Calculations with vdW-DF-cx, run in SIESTA, can tell us at which strain along [110] under uniaxial stress the band gap of SiC (zinc blende) comes to 1.146 eV, within a tolerance of 0.010 eV. Only the following settings can be computed: 0, +1, +2 and +3 %.

At 0 %, the starting point, the result is 1.327 eV. The first run already used a setting at one end of the available range, and its result came out too high. That leaves only settings on one side to try, so the next run uses +1 %. It gives 1.237 eV. A linear estimate from the last two runs puts the target near +2.0 %. The nearest setting we can use is +2 %, and it yields 1.142 eV. With this, the target of 1.146 eV is met within the tolerance, and no further runs are needed.